We look for the strain along [1-100] under uniaxial stress that brings the volume per atom of AlIn2As3 (P3m1) to 26.12 Å³, allowing a deviation of 0.02 Å³. Each run uses PBEsol in VASP 6.6.1. Only the settings -3, -2, -1 and 0 % are available for the runs, so the answer has to be one of these.

We start at 0 %. The result is 26.36 Å³.

The value so far is too high. Since stretching a crystal usually gives it more volume, the next setting to try is -1 %, which gives 26.24 Å³.

The linear estimate from the last two runs is about -2.0 %. The closest setting we can use is -2 %, and there the result is 26.13 Å³.

That result is close enough to 26.12 Å³, and the search stops after three runs.